Finding the share of In replaced by Ga that brings Sc4AlIn3N8 (Cm) to a chosen formation energy

We look for the share of In replaced by Ga that brings the formation energy of Sc4AlIn3N8 (Cm) to -1.192 eV/atom, within 0.007 eV/atom, using PBEsol calculations in VASP. Only the settings 0, 33.3, 66.7 and 100 % are available for calculation.

We start at 100 % and obtain -1.247 eV/atom. No setting lies past the first one, and that first run gives a value that is too low. The search therefore turns to the remaining side and tries 33.3 %, which produces -1.145 eV/atom. Drawing a straight line through the two latest points puts the target near 64 %. At 66.7 %, the nearest setting we can use, the value is -1.194 eV/atom. That meets the target of -1.192 eV/atom within the tolerance, so no further runs are needed.